The question was at which biaxial strain in the (10-10) plane the density of CuAg7O4 (R-3m) reached 6.781 g/cm³, within 0.005 g/cm³. I answered it with calculations using CHGNet 0.3.0 in the chgnet package. Runs were possible at -2, -1, 0, +1 and +2 % and at no other settings.

Starting at 0 %, I got 6.809 g/cm³. With the result too high, I used the fact that stretching a crystal usually lowers its density to pick the side of the next step. +1 % gave 6.783 g/cm³. The result was within the tolerance, which ended the search after two runs.